Finding the pressure that sets the lattice parameter b of TiSnO3 (Amm2)

Here the pressure is varied until the lattice parameter b of TiSnO3 (Amm2) lies within 0.0060 Å of 5.4836 Å. Every run uses PBEsol and the program VASP. It should be borne in mind that the computations are limited to 0, 2.5, 5 and 10 GPa.

We begin at 0 GPa and obtain 5.5986 Å. It is known that pressure usually shortens the lattice parameters. With the present result too high, that points us towards 5 GPa, and the calculation there gives 5.5295 Å. Drawing a straight line through the two most recent results, we expect the target near 8.3 GPa. We therefore run at 10 GPa, the closest setting to hand, and obtain 5.4816 Å. We are within the tolerance, so the search is complete.